**Searching crystals that contain nitrogen for a target minimum direct gap**

Among 13 crystals that contain nitrogen, one with a minimum direct gap of 2.010 eV (tolerance 0.090 eV) is sought. Each candidate is calculated separately, SCAN in GPAW. Before the calculations, each structure was relaxed using PBE.

Each candidate's mean atomic mass is known in advance, as follows:

```
candidate,structure,mean atomic mass (u)
ScAlN2,I4_1/amd,24.99
NaNO2,Imm2,17.25
Sc2GaN3,P-3m1,33.61
InAlN2,R-3m,42.45
YAlInN3,Cm,45.45
AlN,P6_3/mmc,20.49
YIn2N3,Immm,60.09
Sn3N4,Fd-3m,58.88
ScN,rock salt,29.48
ScAlN2,P4/mmm,24.99
ScGaN2,C2/m,35.67
Al3InB2N6,P3m1,25.12
MgSiN2,P3m1,20.10
```

For crystals that contain nitrogen, earlier results link mean atomic mass and minimum direct gap: where the mean atomic mass is higher, the minimum direct gap is mostly smaller. This sets the order of the search.

1. The search starts at ScAlN2 (P4/mmm), which gives a minimum direct gap of 1.218 eV.
2. The result is too low. Moving to a lower mean atomic mass, MgSiN2 at 20.10 u gives 1.967 eV.

This crystal meets the target within the tolerance. The search stops here.